### Crystals that contain nitrogen: screening by band gap

Calculations with revTPSS in VASP are used to identify, among 9 crystals that contain nitrogen, a crystal with a band gap of 0.79 eV, within 0.10 eV. Candidates are taken one at a time. Before these calculations, the structures had been relaxed with PBEsol. For each candidate, the mean atomic mass is known in advance. The values are:

| candidate | structure | mean atomic mass (u) |
|---|---|---|
| Sc3AlN4 | R-3m | 27 |
| MgGeN2 | R-3m | 31 |
| Si3Ge3N8 | P-6 | 30 |
| Hf3Nb2WN6 | Cmmm | 82 |
| YScInN3 | Imm2 | 48 |
| Ni2HN | P-4m2 | 33 |
| ScGa2In3N6 | Cm | 51 |
| ZrCrCN | P4/mmm | 42 |
| AlIn3Sb2N2 | Pmm2 | 80 |

Previous results for crystals that contain nitrogen show mean atomic mass and band gap varying in opposite directions in most cases, those with a higher mean atomic mass having a smaller band gap. This was used to direct the search. Starting with YScInN3, the calculated value is 1.16 eV. The value exceeds the target. The next candidate therefore has a higher mean atomic mass: ScGa2In3N6, at 51 u, which gives 0.73 eV. As the result lies within the tolerance, the search ended with this crystal.